### Setting the minimum optical phonon frequency of NiPtSi (half-Heusler) by way of the pressure

At which pressure does the minimum optical phonon frequency of NiPtSi (half-Heusler) reach 227.4 cm⁻¹, within 3.0 cm⁻¹? Calculations with PET-OMat-S in UPET 0.3.1 should answer this. The choice is limited to 0, 5, 10, 15 and 20 GPa. Settings in between can't be run.

At 0 GPa, the result is 176.8 cm⁻¹. Too low on the first run, at the edge of the range. Only one direction is left to search. With 5 GPa, the result is 191.2 cm⁻¹. The direction is right but the step was too short. Going further, to 10 GPa, gives 206.8 cm⁻¹.

The last two runs, joined by a straight line, point to about 16.6 GPa. So the next run is at 15 GPa, the nearest setting available, and it gives 218.9 cm⁻¹. Going by a straight line through the last two results, the target should be near 18.5 GPa. At 20 GPa, the nearest setting, we get 229.1 cm⁻¹. Close enough to the target of 227.4 cm⁻¹. The search ends after five runs.